## Which thickness of a film with (110) faces gives AlCoAg (I4mm) the wanted mean nearest-neighbour distance

Search over the thickness of a film with (110) faces for AlCoAg (I4mm), target mean nearest-neighbour distance 2.4477 Å, tolerance 0.0005 Å. Method r2SCAN, program unnamed. Settings that can be run are limited to 6.1, 8.2, 10.2 and 12.2 Å.

Starting at 12.2 Å, the result is 2.4592 Å. The starting setting was the end of the available range, and its value was too high. The search can move in one direction only. Next: 10.2 Å, giving 2.4569 Å. Not yet far enough. Continuing in the same direction to 8.2 Å gives 2.4489 Å. The step was in the right direction but fell short. At 6.1 Å the result is 2.4477 Å. The target was 2.4477 Å, and this result is within tolerance. Done.